# Crystals of three elements screened for a given Young's modulus

Among 12 crystals of three elements, one with a Young's modulus of 189.8 GPa ± 10.0 GPa is to be found. PET-OMat-S calculations in UPET are made for one candidate at a time.

The mean nearest-neighbour distance of each candidate, known from earlier calculations, is listed in the table below.

| candidate | structure | mean nearest-neighbour distance (Å) |
|---|---|---|
| YInN2 | P3m1 | 2.21 |
| LiTaO3 | cubic perovskite | 2.14 |
| In5Sb4As | R3m | 2.81 |
| Nb5VN6 | P-6m2 | 2.19 |
| Na7LiSe4 | P-43m | 2.90 |
| MnCoNi2 | Pmmm | 2.47 |
| In2Ni3Bi2 | C2/m | 2.64 |
| HfW2Si6 | C2/m | 2.64 |
| Al2CoCu | Cmme | 2.51 |
| Cd3SeS2 | P-3m1 | 2.78 |
| Ta3NbP4 | C2 | 2.54 |
| Zr6AlSn | Pm-3 | 2.85 |

Earlier results for crystals of three elements show that those with a larger mean nearest-neighbour distance mostly have a lower Young's modulus. This was used to guide the choice of candidates.

A first calculation for In5Sb4As yields 45.5 GPa. The value lies below the target, and a candidate with a smaller mean nearest-neighbour distance is taken: MnCoNi2 (2.47 Å), which gives 184.4 GPa. Since the result lies within the tolerance of the target, the search among the crystals is ended here, after two runs.